We look for the share of In replaced by Al at which In4Sb3As (P-43m) has a formation energy of −0.1434 eV/atom. A result within 0.0040 eV/atom of this counts as a match. All runs use PET-OMat-S in UPET 0.3.1. It helps to know from the start that runs are possible only at 0, 25, 50, 75 and 100 % and at no setting in between.

We begin at 100 %. This first run gives −0.2099 eV/atom. With 50 %, the next run gives −0.1593 eV/atom. We chose this setting because the first run, made at one end of the range, gave a value that was too low, which leaves only the settings on one side. A straight line through the last two runs reaches the target at about 34 %. The nearest setting available is 25 %, and it gives −0.1440 eV/atom. We have reached −0.1434 eV/atom within the tolerance, and the search ends here.

For reference, here are all the runs from this example, listed in the order they were made.

```
share replaced (%)  formation energy (eV/atom)
100                                    −0.2099
50                                     −0.1593
25                                     −0.1440
```